Finding a wanted mean nearest-neighbour distance among crystals that contain germanium

Which of 16 crystals that contain germanium has a mean nearest-neighbour distance of 2.619 Å, within 0.030 Å? The mean nearest-neighbour distance is calculated one candidate at a time with PET-OMat-S in UPET.

For each candidate, the mean atomic mass is known in advance. The values are:

| candidate | structure | mean atomic mass (u) |
|---|---|---|
| Zn2AuIrGe2 | R3m | 111 |
| Cu2GeTeS2 | Imm2 | 65 |
| Ti2TaNiPd2Ge3 | Amm2 | 85 |
| TiGe | zinc blende | 60 |
| Ta3Si2Ge4 | C222 | 99 |
| Si3Ge2SnN8 | Cm | 33 |
| LaCoAuGe2 | I-4m2 | 108 |
| Hf3Si4Ge7 | Cm | 83 |
| Si2Ge2SnC | I-4m2 | 55 |
| Hf2TaSi2Ge4 | C222 | 98 |
| Si2GePbO8 | P3m1 | 39 |
| Si2Ge5Sn | R3m | 67 |
| Ni5Pt3Si2Ge2 | P3m1 | 90 |
| FeGe | P2_13 | 64 |
| Ge3Pb2C3 | P3m1 | 84 |
| Hf2MoGeO8 | Pmm2 | 54 |

For crystals that contain germanium, a higher mean atomic mass mostly goes with a larger mean nearest-neighbour distance. The choice of candidate follows this. The search begins with Cu2GeTeS2. The calculated mean nearest-neighbour distance is 2.347 Å. This is too low. A crystal with a higher mean atomic mass is next: Ti2TaNiPd2Ge3, with 85 u. It gives 2.502 Å. A straight line through the last two results puts the target at a mean atomic mass of about 100 u. Of those left, Ta3Si2Ge4 is nearest, with 99 u. It gives 2.624 Å. This crystal matches the target. No further candidates are needed.